## How the biaxial strain in the (001) plane was adjusted to set the minimum direct gap of WMoO6 (Pm)

For WMoO6 (Pm), we looked for the biaxial strain in the (001) plane at which the minimum direct gap was 2.188 eV, give or take 0.030 eV. We ran LDA in SIESTA 5.4.2 at one setting after another. The structures used here came from an earlier relaxation with rev-vdW-DF2. We restricted ourselves to -2, -1, 0, +1 and +2 %, because no calculations could be carried out at any other setting.

We started at -1 % and got 2.036 eV. The value was below the target, but a single run did not show the direction to move in. We tried 0 % next and got 2.191 eV. This met the target of 2.188 eV within the tolerance, so we stopped.